For RuSb2 (Pnnm), the goal is a band gap of 1.09 eV within 0.01 eV, and B3LYP calculations in PySCF are used to find the biaxial strain in the (001) plane that achieves it. The crystal structures used here had been relaxed beforehand with a different method, r2SCAN. Only the settings -2, -1, 0, +1 and +2 % were available for the calculations, and any answer must be drawn from them.

The first run, at -1 %, gives 1.03 eV. That value falls short of the target, but one run alone does not tell which way to move, so we add a run at +1 %, which gives 1.09 eV. This meets the target of 1.09 eV within the tolerance, and the search stops.